## Dependence of the volume per atom of Sr2SnO4 (I4/mmm) on biaxial strain in the (100) plane

The aim is to find the biaxial strain in the (100) plane at which the volume per atom of Sr2SnO4 (I4/mmm) reaches 15.26 Å³, within 0.04 Å³. This is determined by calculations with rigid-ion Morse in LAMMPS 22 Jul 2025. The setting can take only the values -2, -1, 0, +1 and +2 %, and no others are available for calculation.

The initial run is made at 0 % and gives 15.03 Å³. At this stage the result was too low. It is known that stretching a crystal usually gives it more volume. Accordingly, the search moved to +2 %, where the calculated value was 15.48 Å³. The straight line through the two most recent points crosses the target at about +1.0 %. A run at +1 %, the nearest available setting, gives 15.25 Å³. As this is within the tolerance of the target value, no further runs were made. The search required three runs.